Among 12 crystals that contain vanadium, the workflow seeks one with an effective electron mass within 0.1 mₑ of 3.7 mₑ, calculating the effective electron mass with PBEsol in VASP for one candidate at a time.

Each candidate's minimum direct gap, as obtained in earlier calculations, is given here.

```
candidate	minimum direct gap (eV)
VTl3Se4 (I-43m)	1.5
VBi2AsO8 (I-4)	2.3
Cs2LiVS4 (Fddd)	1.6
VBi2PO8 (I-4)	2.2
VZnAsO6 (Cm)	2.2
V2Cd2O7 (Fd-3m)	1.7
Cs2LiVO4 (Cmc2_1)	4.0
V2CuHO6 (R3)	0.5
LaVN2F2 (Imma)	1.4
VZn2AsO7 (C2/m)	2.5
VCu3SeS3 (R3m)	1.3
V2ZnCdS7 (C2)	0.5
```

In earlier results on crystals that contain vanadium, minimum direct gaps and effective electron masses mostly rise together, a larger minimum direct gap going with a larger effective electron mass. The search relies on this.

Starting with VBi2AsO8, the result is 2.2 mₑ.

Too low. A candidate with a larger minimum direct gap is next, Cs2LiVO4 (4.0 eV), which gives 3.7 mₑ.

With this crystal the target 3.7 mₑ is met, and the search ends after two runs.